## Crystals of space group Imm2 screened for density

We look for a density of 7.3 g/cm³, within 0.1 g/cm³, among 12 crystals of space group Imm2. Each candidate gets its own MACE-MPA-0 calculation in MACE 0.3.16. The following table gives the mean atomic mass, known in advance, for all candidates:

```
candidate,mean atomic mass (u)
Ga3Bi2As,117.01
TiGe3O8,32.81
Mg2HgSe3,81.02
NbSi4SnC4,37.20
La2InSi2Pb,109.33
NbSi4C5,26.53
In3Sb2As,110.48
SiPb2,147.49
SiGe2SnO8,35.00
VCrP2,41.22
MnCrTe2,90.53
K2La2Sb2O,87.93
```

The choice is guided by earlier results. For crystals of space group Imm2, a higher mean atomic mass mostly means a higher density.

1. First comes SiGe2SnO8. The calculated density is 5.8 g/cm³.
2. Since the result is too low, the next choice is MnCrTe2, with a higher mean atomic mass of 90.53 u. The calculation gives 6.4 g/cm³.
3. The value falls short. A higher mean atomic mass should help, so Ga3Bi2As (117.01 u) is next. It gives 6.6 g/cm³.
4. Too low. Next comes SiPb2, whose mean atomic mass is higher at 147.49 u. Its result is 7.3 g/cm³.

Its result meets the target of 7.3 g/cm³. This crystal is the answer.